The task was to find the biaxial strain in the (001) plane at which the volume per atom of Sc2GaInN4 (Pmm2) reached 11.038 Å³, within 0.010 Å³. This was answered with calculations using PET-OMAD-S in UPET 0.3.1. The available settings were -0.5, 0, +0.5 and +1 %, and no runs were made at other values.

At 0 %, the first calculation gave 11.122 Å³.

Because stretching a crystal usually gives it more volume, a value that was too high pointed towards -0.5 %. The run at -0.5 % gave 11.044 Å³. This met the requirement, and no further runs were made.